### Matching a wanted defect formation energy across indium vacancies in crystals that contain arsenic

We search 10 indium vacancies in crystals that contain arsenic for a defect formation energy of 3.06 eV, allowing 0.07 eV. One candidate at a time is calculated with PBEsol in the unnamed plane-wave code. Table: outward shift of the neighbours for each candidate, taken from earlier calculations.

\begin{tabular}{lrrr}
\hline
candidate & crystal structure & defect & mean outward shift of neighbours (Å) \\
\hline
Al5In2Sb6As & Cm & In vacancy (site 2 of 2), cell of 27 atoms & -0.5 \\
AlInSbAs & P3m1 & In vacancy, cell of 35 atoms & -0.3 \\
In5As2P2N & R3m & In vacancy (site 2 of 5), cell of 29 atoms & 0.5 \\
Al2In2AsP3 & Cm & In vacancy (site 2 of 2), +0.5\% biaxial strain in the (001) plane, cell of 47 atoms & -0.2 \\
AlGa2InAs4 & P-4m2 & In vacancy, cell of 63 atoms & -0.4 \\
In4As2PN & R3m & In vacancy (next to 1 N), cell of 31 atoms & 0.2 \\
In4AsP3 & P3m1 & In vacancy (site 4 of 4), cell of 31 atoms & -0.3 \\
AlIn5As6 & Cm & In vacancy (site 2 of 5), cell of 35 atoms & -0.4 \\
AlGaIn4As6 & Cm & In vacancy (site 2 of 2), cell of 35 atoms & -0.3 \\
In4BSb3As2 & R3m & In vacancy (next to 1 As and 3 Sb), cell of 29 atoms & -0.5 \\
\hline
\end{tabular}

Earlier results hold a useful trend for indium vacancies in crystals that contain arsenic. Their defect formation energies mostly rise with their outward shifts of the neighbours, so a larger outward shift of the neighbours points to a higher defect formation energy, and this guides the choice. Starting with the In vacancy in Al5In2Sb6As, the defect formation energy comes out as 2.29 eV. The result is too low. With a larger outward shift of the neighbours of -0.2 Å, the In vacancy in Al2In2AsP3 is next and gives 4.27 eV. Above the target: the next choice is the In vacancy in AlGa2InAs4, with a smaller outward shift of the neighbours of -0.4 Å, giving 2.74 eV. This is too low, so the next candidate has a larger outward shift of the neighbours: the In vacancy in AlInSbAs, at -0.3 Å. It gives 3.06 eV. Its value matches the target of 3.06 eV within the tolerance, so this is the crystal we were looking for.